# Finding the share of Pb replaced by Zn that gives PbSe (rock salt) a chosen refractive index at 193 nm

The aim is to set the share of Pb replaced by Zn so that PbSe (rock salt) reaches a refractive index at 193 nm of 1.01, to within 0.02. Calculations with EV93 in VASP are used for this. The calculations used structures already relaxed with a different method, r2SCAN. Calculations can be run at 0, 25, 50, 75 and 100 %, and at no other setting.

The first run is at 100 %. It gives 1.18. Starting at an extreme setting gave a value that was too high. Only one direction is now open. The next run uses 75 % and returns 1.16. That step went the right way but not far enough. We go further, to 50 %. This gives 1.10. Closer, but not there yet. Going further, to 0 %, gives 0.82. Fit a straight line to the last two points. It meets the target at about 34 %. So the next run is at 25 %, the nearest setting, and gives 1.02. This meets the target of 1.01. We stop here.

The following table gathers the runs just described. The order is that in which they were made.

```json
[
  {"share replaced (%)": 100, "refractive index at 193 nm": 1.18},
  {"share replaced (%)": 75, "refractive index at 193 nm": 1.16},
  {"share replaced (%)": 50, "refractive index at 193 nm": 1.10},
  {"share replaced (%)": 0, "refractive index at 193 nm": 0.82},
  {"share replaced (%)": 25, "refractive index at 193 nm": 1.02}
]
```